# A search among crystals of space group P6_3/mmc for a given density

The target is a density of 4.35 g/cm³, within 0.30 g/cm³. There are 10 crystals of space group P6_3/mmc to choose from. Each is calculated in turn with mBEEF in VASP 6.6.1. The following table lists the candidates with their mean atomic mass, known beforehand.

| candidate | mean atomic mass (u) |
|---|---|
| Ta2Al3Ni | 83.6 |
| Cu3Au | 96.9 |
| Cu3Pd | 74.3 |
| Ta2Al3Rh | 91.0 |
| AlAgS2 | 49.7 |
| MoN2 | 41.3 |
| AlAuS2 | 72.0 |
| LiAlS2 | 24.5 |
| AlCuS2 | 38.7 |
| RuB2 | 40.9 |

We choose candidates using a trend in earlier results for crystals of space group P6_3/mmc. In these, the density is mostly higher when the mean atomic mass is higher. We start with AlCuS2, which gives 3.44 g/cm³. This is too low, so the next candidate has a higher mean atomic mass: AlAgS2, with 49.7 u. It gives 4.18 g/cm³. The result is close enough to the target of 4.35 g/cm³. This crystal is the answer, found after two runs.